At which biaxial strain in the (111) plane does the volume per atom of CdTe (zinc blende) come to 34.22 Å³, to within 0.06 Å³? This question is addressed through PBEsol calculations carried out in VASP 6.6.1. Only the settings 0, +1, +2 and +3 % are open to calculation in the present work.

The initial run was made at +3 % and produced 35.43 Å³. It is established that stretching a crystal usually gives it more volume. Given that the value so far is too high, the next setting to examine is +1 %, and its result is 34.62 Å³. A straight line through the last two runs reaches the target at about 0.0 %. The nearest available setting is 0 %, which gave 34.22 Å³. This lies within the tolerance of the target, and the search is concluded after three runs.